This page records a search for the share of Sb replaced by P at which the lattice parameter a of GaSb (zinc blende) comes to 6.118 Å, with a tolerance of 0.030 Å. All runs use PBEsol in ABINIT. We can run calculations at 0, 25, 50, 75 and 100 % and at no other settings.

The first run, at 100 %, gives 5.443 Å. The first run used the setting at one end of the range, and its value came out too low. That leaves only the settings on one side, so 75 % is tried next. It gives 5.611 Å. The result moved towards the target without reaching it, so 50 %, further along, is next. It yields 5.777 Å. Since the last step fell short of the target while moving the right way, we continue to 25 %. The result is 5.944 Å. That was a move in the right direction, though not far enough, so we go on to 0 %, which gives 6.113 Å. The result lies within the tolerance, which ends the search after five runs.